**Search among crystals that contain lithium for a given maximum atomic spin moment**

The aim is to find which of 12 crystals that contain lithium has a maximum atomic spin moment of 1.7 μB, within 0.1 μB. The maximum atomic spin moment is calculated with PBEsol in GPAW, one candidate at a time.

Earlier calculations give the volume per atom of each candidate, listed below.

| candidate | structure | volume per atom (Å³) |
|---|---|---|
| Li2MnSnS4 | I-42m | 21.373 |
| Li3VTe4 | Pm-3m | 25.470 |
| LiGa4Fe6 | R-3m | 12.669 |
| Li4NiF7 | F-43m | 11.848 |
| Li4VH4 | I4/m | 9.380 |
| Li2VSe2 | P-4m2 | 20.754 |
| LiFe6Ge3Sn | R3m | 13.017 |
| Li2Mn3Te4 | Cm | 25.205 |
| Li2MnSnS4 | Pc | 21.650 |
| LiCrPBr | P3m1 | 17.468 |
| NaLiMn4S8 | F-43m | 17.437 |
| Li2CoSnS4 | I-42m | 20.396 |

The choice is guided by earlier results for crystals that contain lithium: where the volume per atom is larger, the maximum atomic spin moment is mostly larger as well. The first candidate is Li3VTe4, with a maximum atomic spin moment of 3.1 μB. The result is too high. Next is NaLiMn4S8, whose volume per atom is smaller (17.437 Å³), giving 2.5 μB. This is too high, so a crystal with a smaller volume per atom is next: LiFe6Ge3Sn, at 13.017 Å³. It gives 1.7 μB. This is within tolerance of the target, 1.7 μB, so this crystal is the one sought. The search took three runs.